Finding the strain along [0001] under uniaxial stress that gives Te (P3_121) a target uniaxial stress

For Te (P3_121), find the strain along [0001] under uniaxial stress that gives a uniaxial stress of 0.132 GPa, to within 0.040 GPa. You compute each setting with HSE06 in VASP 6.6.1. For this task, you pick your runs from -1, -0.5, +0.5 and +1 % and from nothing else.

Run one uses +1 % and returns 0.336 GPa.

The current value is too high. From physics we know that more stretching needs more tensile stress, so -0.5 % is the sensible next choice. It yields -0.209 GPa.

A linear estimate from the last two runs points to about +0.44 %. You take the closest setting, +0.5 %, and get 0.148 GPa.

The run at +0.5 % gives 0.148 GPa, close enough to 0.132 GPa. You stop here after three runs.